# Matching a wanted formation energy within crystals of space group R3m

The aim here is to find, among 8 crystals of space group R3m, one with a formation energy of -0.53 eV/atom to within 0.03 eV/atom. Each candidate gets its own PBE+D3(BJ) calculation in ABINIT 10.8.3, one after the other. The table below collects the volume per atom of each candidate, taken from earlier calculations.

| candidate | volume per atom (Å³) |
|---|---|
| RbClO3 | 17.923 |
| Ga4TeSe2S | 24.956 |
| CsClO3 | 20.172 |
| KClO3 | 16.620 |
| In2SeS | 27.673 |
| CdSnS2 | 26.974 |
| SbAsTe2S | 26.520 |
| SbAsTe2Se | 27.518 |

We lean on earlier results for crystals of space group R3m, in which a larger volume per atom mostly goes together with a higher formation energy.

We began with CsClO3, whose formation energy comes out at -0.83 eV/atom.

That is too low, so we moved to a crystal with a larger volume per atom: Ga4TeSe2S, at 24.956 Å³. It gives -0.51 eV/atom.

This is the one we were looking for, found after two runs.